At what biaxial strain in the (001) plane does the density of AlGaN2O8 (C2) come to 3.207 g/cm³, within 0.006 g/cm³? To answer this, we ran calculations with PBE in CP2K at a sequence of settings. The set of settings we were able to run comprises -1.6, -0.8, 0, +0.8 and +1.6 % and nothing else.

Our starting point was 0 %, where the calculation gave 3.156 g/cm³. The value obtained so far was too low, and since stretching a crystal usually lowers its density, the search moved to -0.8 %, which gave 3.187 g/cm³.

A linear estimate from the latest two points places the target at roughly -1.32 %, and the run at the nearest setting, -1.6 %, returned 3.219 g/cm³. With the neighbouring settings -1.6 % and -0.8 % bracketing the target of 3.207 g/cm³ but neither result within the tolerance, the search concluded without success. Of the two, -1.6 % came nearest, at 3.219 g/cm³. Linear interpolation between them gives an estimate of about -1.30 %.